# Finding the right pressure for the volume per atom of Ag3Sn (P-6m2)

Our aim was to tune the pressure until the volume per atom of Ag3Sn (P-6m2) came within 0.1 Å³ of 17.7 Å³. All runs were done in GPAW with LDA. Our choice was restricted to the settings we could actually run, which were 0, 2.5, 5, 7.5 and 10 GPa.

We started at 0 GPa and got 18.1 Å³. So far the value is too high. We know that pressure lowers the volume per atom, so the next step was 5 GPa, which gave 17.3 Å³.

From a straight line through the last two runs we expect the target at about 2.5 GPa. The nearest setting is 2.5 GPa, giving 17.7 Å³. We stopped here, since this result is within the tolerance. In total the search took three runs.

For reference, the following table collects every run described above in the order they were done.

<table>
<tr><th>pressure (GPa)</th><th>volume per atom (Å³)</th></tr>
<tr><td>0</td><td>18.1</td></tr>
<tr><td>5</td><td>17.3</td></tr>
<tr><td>2.5</td><td>17.7</td></tr>
</table>